Among 13 crystals that contain magnesium, a crystal with a band gap of 3.438 eV, within 0.300 eV, is sought. Each band gap comes from a PBEsol calculation in CP2K, done one candidate after another. r2SCAN was used beforehand to relax the crystal structures. Known values of mean atomic mass for all candidates are as follows.

```
candidate          structure  mean atomic mass (u)
MgCdCu4                I-4m2                    65
LaMgTiO4                I4mm                    39
Li2MgC2O6                R-3                    14
MgHf2ZnO6                 R3                    54
NaMgF3                  Pnma                    21
BaMgZrHfO6               I-4                    53
RbMgF3      cubic perovskite                    33
MgCo6Si6              P6/mmm                    42
LaYMgO4                 I4mm                    45
K2MgC2O6                R-3m                    20
LaMg2Zn2              I4/mmm                    64
MgZn2O3               Cmc2_1                    34
Mg2SiGeO6                 Cc                    25
```

Earlier results for crystals that contain magnesium show that those with a higher mean atomic mass mostly have a smaller band gap, and this guides the choice. For the first candidate, Li2MgC2O6, the result is 4.450 eV. Too high. Next comes K2MgC2O6, whose mean atomic mass is higher at 20 u, and it gives 3.984 eV. A straight line through the last two results puts the target at a mean atomic mass of about 27 u. Of those left, Mg2SiGeO6 comes nearest (25 u), and it gives 3.595 eV. This is within the tolerance of the target, so this crystal is the one sought.